At what strain along [010] under uniaxial stress does the transverse strain of Nb2PtIrMo4 (Pm) reach 0.39 %, within 0.04 %? Calculations with r2SCAN in the unnamed plane-wave code answer this. Each run must use one of the listed settings. These are -1.6, -0.8, +0.8 and +1.6 %.

The search begins at -0.8 %, with a result of 0.20 %. Our value is too low. Because a crystal that is stretched in one direction usually shrinks across it, the search moves toward -1.6 %. That run gives 0.41 %. The result matches 0.39 % within the tolerance. We stop here.